We want the pressure that brings the density of HfTi3Si4 (Pmmm) to 6.512 g/cm³, give or take 0.010 g/cm³. Calculations with LDA, run in SIESTA 5.4.2, are used to find it. The set-up allows 0, 2.5, 5 and 7.5 GPa only, so any answer has to come from one of these.

A first calculation at 0 GPa comes out at 6.208 g/cm³. Current result too low. Physically, pressure raises the density. That points towards 2.5 GPa, which returns 6.313 g/cm³. The last two runs, joined by a straight line, point to roughly 7.2 GPa. Running at 7.5 GPa, the nearest available, gives 6.508 g/cm³. Inside the tolerance, so no further runs are needed. Three runs in all.